The aim is a band gap of 7.391 eV for CO2 (P6_222), within 0.020 eV, by changing the pressure. Each setting was calculated with r2SCAN, using the unnamed plane-wave code. Since the calculations can only be done at 0, 3, 6, 9 and 12 GPa, the question really comes down to which of these settings gets closest.

The first run, at 0 GPa, gives 7.086 eV.

Starting at an extreme setting has a useful consequence here: the value was too low, so every remaining candidate lies on the same side. The next run used 3 GPa and returned 7.190 eV.

From the last two runs, a linear estimate gives about 8.8 GPa. Taking the nearest available setting, 9 GPa, the result is 7.382 eV.

This result is within the tolerance, which ends the search.

Below are all the runs described above, listed in the order I made them.

| pressure (GPa) | band gap (eV) |
|---|---|
| 0 | 7.086 |
| 3 | 7.190 |
| 9 | 7.382 |